The question was what biaxial strain in the (0001) plane brings the density of ZrB2 (P6/mmm) to 6.17 g/cm³, give or take 0.02 g/cm³. I searched for the answer with rSCAN in VASP. I can't choose the setting freely. The runs can be done at -3.6, -2.4, -1.2 and 0 % and at no other values.

At -2.4 %, the first result was 6.32 g/cm³. The value so far was too high. Since stretching a crystal usually lowers its density, I knew which side to go to, and the next run at 0 % gave 6.10 g/cm³. Following a straight line through the last two results, I expected the target near -0.8 %. So I tried -1.2 %, the nearest setting, and got 6.21 g/cm³. I ended without a setting that works. -1.2 % and 0 % are adjacent settings whose results bracket 6.17 g/cm³, yet both miss the tolerance. -1.2 % comes closest at 6.21 g/cm³, and interpolating linearly puts the target near -0.8 %.